Which of 10 crystals that contain germanium has a minimum direct gap of 3.434 eV, within 0.100 eV? We calculate the minimum direct gap with LDA in SIESTA, one candidate at a time. Earlier calculations give the volume per atom of each candidate:

| candidate | structure | volume per atom (Å³) |
|---|---|---|
| Zr2TiGeO8 | Cm | 12.831 |
| GeO2 | I4_1/amd | 10.456 |
| Cs2Ge2Br3Cl3 | Cm | 29.564 |
| Ca2GeSnF8 | P4mm | 13.066 |
| Si3Ge | R3m | 20.575 |
| Mg2GeO4 | spinel | 9.900 |
| SiGe3 | P-3m1 | 21.872 |
| TiPdGe | half-Heusler | 16.645 |
| Si9Ge5 | R3m | 20.748 |
| GeSnO4 | Cmmm | 10.776 |

Earlier results for crystals that contain germanium show a trend: as the volume per atom grows, the minimum direct gap mostly falls. This trend steers the choice of the next candidate.

The first calculation treats Cs2Ge2Br3Cl3 and yields 0.174 eV. The result falls short of the target. We move to a smaller volume per atom and pick Zr2TiGeO8 (12.831 Å³), which gives 3.478 eV. The result matches the target of 3.434 eV within the tolerance. This is the crystal the search looks for.